Looking through crystals that contain zinc for a given elastic constant C44

Let's find which of 16 crystals that contain zinc reaches an elastic constant C44 of 35.21 GPa, within 2.00 GPa. The elastic constant C44 of each candidate comes from SevenNet-0 in SevenNet, one at a time.

Each candidate's formation energy is already known from earlier calculations, and the table shows them.

```
candidate	formation energy (eV/atom)
ZnHg2S3 (P3m1)	-0.32
Zn4TeSe3 (P3m1)	-0.65
Zr6ZnPt (Pm-3)	-0.28
ZnCuSi (P-62m)	0.05
Zr6ZnCu (Pm-3)	-0.05
Zn3Cu2O5 (R3m)	-1.04
HfZn3Al3 (R-3m)	-0.13
CaZn5O6 (R3)	-1.69
ZnAlFe2Co4 (P4/mmm)	-0.17
ZnCdGeSnO6 (R3)	-1.51
ZnCo3Si5 (P3m1)	-0.37
MnZnCrAl9 (P-6m2)	-0.10
Zn4SiGeO8 (I-4)	-1.82
ZnCd2HgSe4 (P3m1)	-0.53
MgHf2ZnO6 (R3)	-2.93
Zn3Te2Se (P3m1)	-0.55
```

For crystals that contain zinc, the formation energy and the elastic constant C44 have mostly moved in opposite directions in earlier results: a higher formation energy, a lower elastic constant C44. That tells us where to look next. The first candidate is MnZnCrAl9, which gives 14.18 GPa. The result is below the target, so we pick a crystal with a lower formation energy, namely Zn4TeSe3 at -0.65 eV/atom, and get 16.00 GPa. Since that's too low, we look for a lower formation energy. For ZnCdGeSnO6 the formation energy is -1.51 eV/atom, and the result is 22.91 GPa. The value is below the target, so we move to Zn4SiGeO8, with its lower formation energy of -1.82 eV/atom. It gives 56.00 GPa. A linear estimate from the last two results points to a formation energy of roughly -1.63 eV/atom. So we take CaZn5O6, whose formation energy is -1.69 eV/atom, and get 34.22 GPa. That meets the target of 35.21 GPa within the tolerance, so this crystal is the answer. The search took five runs.